Finding a crystal with a given volume per atom among crystals of four elements

Which of 10 crystals of four elements has a volume per atom of 35.332 Å³, within 1.000 Å³? We calculate the volume per atom for one candidate at a time, with PBE in GPAW.

We already know the mean atomic mass for each candidate:

```
candidate	mean atomic mass (u)
Cs4SnPI3 (P-6m2)	118.00
TaNb3As2P2 (Cm)	83.93
CaCuTeO (Pmmm)	61.81
Sr2MgIrO6 (Fm-3m)	48.78
Li2GaInI6 (Fm-3m)	95.98
CoNiCuPt (P4mm)	94.06
Hf2TiNbO8 (I-4m2)	52.15
MgAlHC (P4/mmm)	16.08
Cs2Ni2PdSe4 (C2/m)	89.50
K4Ag2BiSb (Amm2)	87.86
```

For crystals of four elements, earlier results link the two properties: when the mean atomic mass is higher, the volume per atom is mostly larger. We choose candidates with this in mind. Candidate one is Hf2TiNbO8. The calculation gives 10.490 Å³. Below the target. Next comes Li2GaInI6, with a higher mean atomic mass of 95.98 u. It gives 42.155 Å³. The linear estimate gives a mean atomic mass of about 86.54 u. Of the crystals left, K4Ag2BiSb lies nearest, at 87.86 u. We get 35.979 Å³. This is within the tolerance of the target, and the search stops after three runs.